## Selecting from films that contain selenium by electron affinity

This search looks for a crystal with an electron affinity of 3.77 eV, within 0.09 eV, among 11 films that contain selenium. The electron affinity is calculated with PBE in VASP, one candidate at a time. Structure relaxation was done in a separate step with PBEsol. Earlier calculations give the band gap for every candidate. They are listed below.

| candidate | crystal structure | film | band gap (eV) |
|---|---|---|---|
| Ge3Sn3Te3SeS2(010) | Cm | 12.4 Å | 0.682 |
| Pb5Te2Se2S(010) | R3m | 4.4 Å | 1.402 |
| SnSeS(110) | Imma | 13.3 Å | 0.484 |
| ZrHfSe4(100) | I-4m2 | 10.5 Å | 0.521 |
| Rb2Se3(110) | Cmc2_1 | 18.7 Å | 0.850 |
| Pb5TeSeS3(11-20) | R3m | 4.3 Å | 1.552 |
| PdSeS(010) | P2_1/c | 5.8 Å | 0.535 |
| Al6SeC3S2(10-10) | P31m | 15.5 Å | 1.503 |
| ZnSe(10-10) | wurtzite | 6.9 Å | 1.906 |
| RbBSe3(010) | P2_1/c | 12.3 Å | 1.722 |
| Sn2SeS(11-20) | R-3m | 8.3 Å | 0.766 |

For films that contain selenium, earlier results show a trend. Where the band gap is larger, the electron affinity is mostly smaller. The choice of candidates follows this trend.

Rb2Se3(110) is calculated first. It gives 3.07 eV.

This result is too low. The next candidate therefore has a smaller band gap. It is ZrHfSe4(100), with a band gap of 0.521 eV. Its result is 5.22 eV.

A straight line through the last two results puts the target at a band gap of about 0.743 eV. Among the remaining candidates, Sn2SeS(11-20) comes nearest, at 0.766 eV. It gives 3.73 eV.

The target of 3.77 eV is met by this crystal. The search stops after three runs.